### Exercise: screening crystals that contain molybdenum for a target Debye temperature

The task is to find, among 13 crystals that contain molybdenum, a crystal with a Debye temperature of 531.91 K, within 10.00 K. The Debye temperature is computed for one candidate after another, using SevenNet-0 in SevenNet 0.13.0. The table lists the mean nearest-neighbour distance of each candidate. These values come from earlier calculations.

| candidate | structure | mean nearest-neighbour distance (Å) |
|---|---|---|
| TiMo | CsCl type | 2.74 |
| W2MoC3 | P-6m2 | 2.20 |
| NbMo2 | Fmmm | 2.71 |
| PtRhMo2 | Pmm2 | 2.75 |
| ZrTaMo | Cmmm | 2.77 |
| TaNbMo4 | F-43m | 2.79 |
| ZrMoN2 | Pmm2 | 2.23 |
| Nb2Fe3Mo | R-3m | 2.59 |
| HfTa2NbMo4 | P4/mmm | 2.81 |
| WMo3N4 | C2/m | 2.17 |
| ZrTiMoN3 | P3m1 | 2.17 |
| TaWMoN3 | R3 | 2.20 |
| HfTi2MoO8 | C2/m | 2.00 |

Earlier results give us a guide for crystals that contain molybdenum. In them, the mean nearest-neighbour distance and the Debye temperature mostly move in opposite directions. So a larger mean nearest-neighbour distance points to a lower Debye temperature.

The first candidate is NbMo2. Its Debye temperature comes out as 240.55 K.

The result falls short of the target. The next candidate should have a smaller mean nearest-neighbour distance. We take HfTi2MoO8, whose mean nearest-neighbour distance is 2.00 Å, and obtain 528.33 K.

The value matches the target within the tolerance. This crystal is the one sought, found after two runs.